Screening crystals that contain iron for a given value of net spin moment per atom

The task is to find, among 10 crystals that contain iron, a crystal whose net spin moment per atom lies within 0.060 μB of 1.861 μB. Candidates are calculated one after the other with r2SCAN in GPAW. The calculations start from structures that had been relaxed beforehand with PBE. The table below collects the density of states near the Fermi level of the candidates, as found in earlier calculations.

```
candidate	structure	DOS within 0.2 eV of the Fermi level (states/eV per atom)
FeCoB2	Pmn2_1	0.4
FeCo7	Pmm2	0.9
Fe2As	P4/nmm	0.7
FeSe	NiAs type	1.1
FeGe	P2_13	0.8
FeRh	CsCl type	0.8
MnFeCo2	Cmm2	0.7
FeSe	rock salt	1.4
CaFeCoSb2	I-4m2	0.5
LaFePtSn2	I-4m2	0.4
```

Among crystals that contain iron, a higher density of states near the Fermi level has mostly gone with a larger net spin moment per atom in earlier results, and the search uses this as a guide.

FeSe (NiAs type) is calculated first. Its net spin moment per atom is 1.522 μB. The result is too low. Turning to a higher density of states near the Fermi level, the next candidate is FeSe (rock salt) (1.4 states/eV per atom), which gives 1.914 μB. This is the crystal sought, since its result meets the target of 1.861 μB.